The question here is at which strain along [100] under uniaxial stress the volume per atom of NaGaSi2O6 (C2/c) reaches 11.045 Å³, within 0.010 Å³. We answer it with calculations using PBE in VASP 6.6.1. Results can be looked up for the settings 0, +0.75, +1.5 and +2.25 %, but not for any intermediate setting.

At 0 %, the first run gives 10.920 Å³.

Given that the value is too low and that stretching a crystal usually gives it more volume, the appropriate next setting is +0.75 %. It yields 10.968 Å³.

A linear estimate from the last two runs puts the target near +1.95 %. We use the closest available setting, +2.25 %, and get 11.069 Å³.

With the target somewhere between the results at +0.75 % and +2.25 %, the next run goes to +1.5 % and gives 11.019 Å³.

No setting reaches the target. The neighbouring settings +1.5 % and +2.25 % give results on either side of 11.045 Å³, but neither is within the tolerance. The closer one is +2.25 %, with 11.069 Å³. A straight line between the two results reaches 11.045 Å³ at about +1.89 %.